**Finding the biaxial strain in the (0001) plane that gives ZnO (wurtzite) the elastic constant C11 we want**

The question here is at which biaxial strain in the (0001) plane the elastic constant C11 of ZnO (wurtzite) reaches 190.65 GPa, within 1.00 GPa. We'll answer it with PBEsol calculations in Quantum ESPRESSO. The runs are limited to 0, +1.5, +3 and +4.5 %, with nothing in between.

First try: +1.5 %, which gives 199.36 GPa.
That's too high, and from one run we can't tell which way to go, so we try 0 %. It gives 203.08 GPa.
If you draw a straight line through the last two points, it reaches the target near +5.0 %. So we go to +4.5 %, the closest available, and get 186.88 GPa.
A linear estimate based on the last two runs says about +3.5 %. The nearest setting we have is +3 %, giving 193.78 GPa.
The target of 190.65 GPa lies between the results for +3 % and +4.5 %, which are neighbouring settings, but neither one is within the tolerance. The closer of the two is +3 %, at 193.78 GPa. A straight line between the two results would hit the target at about +3.7 %.